### A search among crystals that contain tungsten for a wanted value of formation energy

The question is which of 8 crystals that contain tungsten has a formation energy of −2.079 eV/atom, within 0.030 eV/atom. The formation energy was calculated for one candidate at a time, with PBEsol in Quantum ESPRESSO. The mean nearest-neighbour distance of each candidate is known from earlier calculations and is listed below.

| candidate | structure | mean nearest-neighbour distance (Å) |
|---|---|---|
| WN | P6_3/mmc | 2.1603 |
| TaNb3W4 | Cmmm | 2.7343 |
| TiAl2RuW | I4mm | 2.6232 |
| NbWMo2 | Heusler | 2.7397 |
| NbWS4 | Cmmm | 2.3793 |
| Ta2Nb2WC5 | R-3m | 2.2021 |
| Al3W2 | I4/mmm | 2.6458 |
| TiRuWMoO8 | Pm | 1.9285 |

As a guide, earlier results for crystals that contain tungsten suggest that a larger mean nearest-neighbour distance usually goes with a higher formation energy, and candidates are chosen on that basis.

For the first candidate, WN, the formation energy comes out as −0.406 eV/atom. The value is too high. Moving to a smaller mean nearest-neighbour distance, the next candidate was TiRuWMoO8, with 1.9285 Å, and it gave −2.060 eV/atom. This crystal is therefore the one that was sought.